To find which of 12 sheets that contain indium has an energy above the bulk of 0.33 J/m² within 0.01 J/m², we run SevenNet-0+D3(BJ) calculations in SevenNet 0.13.0, one candidate at a time.

The mean nearest-neighbour distance of every candidate is already known from earlier calculations. The table below collects these values.

```
candidate,form,mean nearest-neighbour distance (Å)
In2TeSe,3 layers,2.7587
Ga3InSe4,2 layers,2.4907
NbInP2Br2,single layer,2.5400
Ga3InSe2S2,single layer,2.4099
InBiTe3,2 layers,3.0023
GaIn3TeSe3,2 layers,2.6132
GaInSe2,2 layers,2.5679
InSb3Te5Se,single layer,2.9546
Ga5InTe6,single layer,2.5801
InTe,single layer,2.8259
GaInS2,3 layers,2.4419
In2SeS,3 layers,2.5983
```

Looking at earlier results for sheets that contain indium, a larger mean nearest-neighbour distance usually comes with a higher energy above the bulk. The search makes use of this. We begin with GaInS2, whose energy above the bulk comes out as 0.29 J/m². That is too low, so we turn to a crystal with a larger mean nearest-neighbour distance: GaInSe2, whose mean nearest-neighbour distance is 2.5679 Å. It gives 0.30 J/m². From a linear estimate based on the last two results, the target lies at a mean nearest-neighbour distance of about 2.9459 Å. Among those left, InSb3Te5Se is nearest (2.9546 Å) and gives 0.42 J/m². A straight line through the last two results puts the target at a mean nearest-neighbour distance of about 2.6646 Å. Of the remaining candidates, GaIn3TeSe3 (2.6132 Å) comes closest, and it gives 0.29 J/m². A linear estimate from the last two results points to a mean nearest-neighbour distance near 2.7182 Å. The nearest remaining candidate is In2TeSe, at 2.7587 Å, which yields 0.33 J/m². So this crystal is the one sought, found in five runs.